# Adjusting biaxial strain in the plane normal to [111] to reach a set pressure for CdTe (zinc blende)

PBE calculations in the unnamed code are used to find at which biaxial strain in the plane normal to [111] the pressure of CdTe (zinc blende) equals 0.38 GPa, within 0.07 GPa. Calculations can be carried out only at the following settings: -2.5, -2.08, -1.67, -1.25, -0.83, -0.42, +0.42, +0.83, +1.67, +2.08 and +2.5 %.

Starting at +0.83 %, the result is -0.35 GPa.

Physically, stretching a crystal lowers the pressure in it. The value so far being too low, the next run uses -0.42 % and produces 0.19 GPa.

Drawing a straight line through the last two results points to about -0.86 %. At -0.83 %, the nearest setting available, the result is 0.37 GPa.

This meets the target of 0.38 GPa within the tolerance, and no further runs are needed after three runs.

For reference, the complete set of runs is collected here in the order they were made.

```
strain (%)  pressure (GPa)
0.83                 -0.35
-0.42                 0.19
-0.83                 0.37
```